The question here is which of 10 crystals that contain silicon has a minimum direct gap of 1.3 eV, within 0.2 eV, where the minimum direct gap is calculated with PBE in CP2K one candidate at a time. The geometries were taken from an earlier relaxation with PBEsol.

We already have the mean atomic mass for all candidates, and it is listed here.

| candidate | structure | mean atomic mass (u) |
|---|---|---|
| MgSiO3 | C2/c | 20 |
| HfSi2O6 | C2 | 37 |
| HfSi4C5 | R3m | 35 |
| Si9Ge | Imm2 | 33 |
| Ti2Pt2SiGe | R3m | 98 |
| ZrSi2O6 | C222 | 27 |
| Zn4SiSnO8 | I-4 | 38 |
| MgSiO3 | R-3 | 20 |
| SiO2 | Pbca | 20 |
| Zr5SiN8 | R-3m | 43 |

For crystals that contain silicon, earlier results suggest that the mean atomic mass and the minimum direct gap mostly move in opposite directions, so those with a higher mean atomic mass tend to have a smaller minimum direct gap. This guides the choice.

A first calculation for HfSi2O6 gives a minimum direct gap of 5.5 eV.

The target lies below this value. The next crystal should have a higher mean atomic mass, and Ti2Pt2SiGe, at 98 u, is chosen. Its result is 1.2 eV.

This is the crystal we were looking for, so the search ends here, after two runs.